The task: find one of 8 crystals of two elements whose density is 5.551 g/cm³, within 0.200 g/cm³. We calculate candidates one by one with r2SCAN+D4 in the unnamed code.

For all candidates the mean atomic mass is known in advance. Here it is:

| candidate | mean atomic mass (u) |
|---|---|
| CaF2 (Pnma) | 26.0 |
| SiC (P6_3mc) | 20.0 |
| InAs (zinc blende) | 94.9 |
| InN (wurtzite) | 64.4 |
| CdS (zinc blende) | 72.2 |
| CF4 (C2/c) | 17.6 |
| InBi (zinc blende) | 161.9 |
| CaF2 (Pnnm) | 26.0 |

Earlier results for crystals of two elements show that those with a higher mean atomic mass mostly have a higher density. We use this to guide the choice. Candidate one is CF4. The calculation gives 2.326 g/cm³. The value falls short. We choose InAs, whose mean atomic mass of 94.9 u is higher. The calculation yields 5.585 g/cm³. This is within the tolerance of the target, and the search stops after two runs.